The target is a mean nearest-neighbour distance of 2.042 Å for ZnCdO2 (Pmc2_1), within 0.001 Å. To find the biaxial strain in the (010) plane that gives it, runs with PBE+D3(BJ) in SIESTA were made. At present, runs can be set up at 0, +0.75, +1.5 and +2.25 % only.

A first run at 0 % results in 2.039 Å. So far the value is too low. Since stretching a crystal usually moves its atoms apart, the next setting lies on the side that corrects this, and +0.75 % gives 2.042 Å. That is close enough to 2.042 Å, so the search stops after two runs.